The candidates are 11 crystals that contain niobium, and the target is a transverse speed of sound of 2.90 km/s, within 0.08 km/s. Calculations with PET-MAD-S 1.6 in UPET 0.3.1 treat them one at a time. The mean atomic mass of each candidate is already known and listed below.

| candidate | structure | mean atomic mass (u) |
|---|---|---|
| Zr3Nb5Si8 | Pm | 60.18 |
| TaNbW2S5O3 | Cm | 70.82 |
| Nb4W3Mo | Pm | 127.39 |
| Hf3Ti2NbN6 | Amm2 | 67.35 |
| NbPtMo2 | P4_2/mmc | 119.97 |
| TaNbAs2 | Pc | 105.92 |
| TaNbRu2 | P4/mmm | 119.00 |
| TaNb2C3 | Cm | 67.13 |
| TiTa2Nb2Ru5 | P4/mmm | 110.09 |
| TaNbVC3 | P-3m1 | 60.14 |
| ZrNbRuC | P-6m2 | 74.30 |

Among crystals that contain niobium, a higher mean atomic mass mostly goes with a lower transverse speed of sound, according to earlier results. The search uses this trend to pick the next candidate.

Calculation starts with TaNbRu2, whose transverse speed of sound comes out at 2.00 km/s. This is too low, so a crystal with a lower mean atomic mass is next: ZrNbRuC, with 74.30 u. It gives 2.94 km/s. This is the crystal sought, and the search ends.